The goal: among 11 crystals that contain aluminium, find a volume per atom of 29.562 Å³. Within 0.800 Å³ is fine. The volume per atom comes from HSE06, run in VASP, candidate by candidate.

Here's the mean atomic mass of each candidate. That part is known already.

```
candidate,structure,mean atomic mass (u)
AlCoNO,Pmc2_1,29.0
Li2AlGaTe4,Pc,77.6
Al4GaSb2As3,I-4m2,64.6
Zn2AlPN4,I-4,30.6
NaAlCd2Te4,I-42m,98.1
CaAlAsO,P6_3mc,39.5
AlInP2,I-42d,50.9
Al3CuAs2Se2,P-4m2,56.5
Al4CuIr,P4/mmm,60.6
AlGa2InP4,Amm2,50.6
Al2TeS,P4/mmm,53.4
```

For crystals that contain aluminium, a higher mean atomic mass mostly goes with a larger volume per atom. That is what earlier results show. So it guides our choice. For Al2TeS, the volume per atom is 21.138 Å³. That's our starting point. Below target. Next is Li2AlGaTe4, whose mean atomic mass is higher, at 77.6 u. We get 29.934 Å³. This crystal fits. The search ends here.